Finding a crystal with a given volume per atom among crystals of space group C222

Here is our question. Which of 13 crystals of space group C222 has a volume per atom of 25.08 Å³, within 0.50 Å³? We calculate the volume per atom for one candidate at a time, using MACE-MPA-0 in MACE 0.3.16.

Here are the candidates with their mean atomic mass. These values are known in advance.

<table>
<tr><th>candidate</th><th>mean atomic mass (u)</th></tr>
<tr><td>Ta4Al11Rh</td><td>70</td></tr>
<tr><td>HfTi2SiO8</td><td>36</td></tr>
<tr><td>ZrHf2SiO8</td><td>50</td></tr>
<tr><td>Si4GeSnO12</td><td>28</td></tr>
<tr><td>Cd3Te2Se</td><td>112</td></tr>
<tr><td>Hf2WMoSi8</td><td>72</td></tr>
<tr><td>Zr2HfGeO8</td><td>47</td></tr>
<tr><td>Nb3Al4Co3Cu2</td><td>58</td></tr>
<tr><td>Ta2CrSi6</td><td>65</td></tr>
<tr><td>Ti3GeO8</td><td>29</td></tr>
<tr><td>TaNbCr2O8</td><td>42</td></tr>
<tr><td>In8CuAu</td><td>118</td></tr>
<tr><td>Ti2NbVSi8</td><td>39</td></tr>
</table>

We can use earlier results for crystals of space group C222. In these, a higher mean atomic mass usually comes with a larger volume per atom. So the mean atomic mass helps us choose.

1. Let us begin with Ta2CrSi6. Its volume per atom is 13.76 Å³.
2. This result is too low. So we pick a crystal with a higher mean atomic mass. We choose In8CuAu, whose mean atomic mass is 118 u. It gives 24.79 Å³.

So this crystal matches the target of 25.08 Å³. We can stop the search now.